Adjusting the strain along [010] under uniaxial stress to set the band gap of Ga2O3 (C2/m)

For Ga2O3 (C2/m), the goal is a band gap of 1.895 eV within 0.006 eV, and PBE calculations in VASP are used to find the strain along [010] under uniaxial stress that achieves it. Only the settings 0, +1, +2 and +3 % were available for the calculations, and any answer must be drawn from them.

We begin at 0 %, which yields 1.962 eV.
With the first run at a limit of the range and its value too high, the search could move in one direction only. It turned next to +1 %, and the result was 1.931 eV.
Following a linear estimate of about +2.2 % from the last two runs, we take the closest available setting, +2 %, which gives 1.897 eV.
The value is therefore acceptable, and the search concludes after three runs in total.